# Screening crystals that contain calcium for a target band gap

Which of 15 crystals that contain calcium has a band gap of 6.49 eV, within 0.20 eV? To find out, we calculate the band gap for one candidate after another with PBE in Quantum ESPRESSO.

From previous calculations we already know the formation energy of each candidate. These values are listed here.

| candidate | formation energy (eV/atom) |
|---|---|
| BaCaSi4 (P2/m) | -0.3513 |
| CaMgTi4O8 (Amm2) | -2.8702 |
| Ca2SbPS6 (Fm-3m) | -0.5553 |
| Ba2CaMoO6 (Fm-3m) | -2.6955 |
| SrCaBrCl3 (R3m) | -2.3720 |
| Sr2CaMoO6 (Fm-3m) | -2.6327 |
| CaZnAl8Co2 (Cmmm) | -0.3435 |
| BaCaF4 (R-3m) | -3.8561 |
| CaLi3MnN3 (R-3) | -0.7065 |
| Ba7CaSn8O24 (Pm-3m) | -2.1432 |
| CaMgTeSe (R3m) | -1.4005 |
| Ca3HfAs2C (P-6m2) | -0.4972 |
| BaCaRu2O6 (Imm2) | -1.7403 |
| Ca3Br4F2 (I4/mmm) | -2.5997 |
| SrCaCl4 (R-3m) | -2.4631 |

Earlier results for crystals that contain calcium show that those with a higher formation energy mostly have a smaller band gap, and this guides which candidate to try next.

1. For SrCaBrCl3, the first candidate, the calculation yields 4.84 eV.
2. Because the result is too low, we choose CaMgTi4O8 next, whose formation energy of -2.8702 eV/atom is lower. Its value is 0.00 eV.
3. Contrary to the rule of thumb, CaMgTi4O8 takes us further from the target, which shows that the formation energy alone does not decide the outcome. We carry on from here. Because the result is too low, we choose BaCaF4 next, whose formation energy of -3.8561 eV/atom is lower. Its value is 6.36 eV.

Since the result agrees with the target value, 6.49 eV, within the tolerance, this is the crystal we wanted.